The question considered here is at which pressure the elastic constant C12 of LiF (rock salt) reaches 70 GPa, to within 2 GPa. It is answered by calculations with PBEsol in VASP. Calculations can be performed only at the following settings: 0, 5, 10, 15 and 20 GPa.

Starting at 20 GPa, one obtains 79 GPa. The first run used a setting at one end of the available range, and its result was too high. Only settings on one side therefore remain, and the next run uses 15 GPa, which gives 71 GPa. The deviation from the target is within the tolerance, and the search ends here.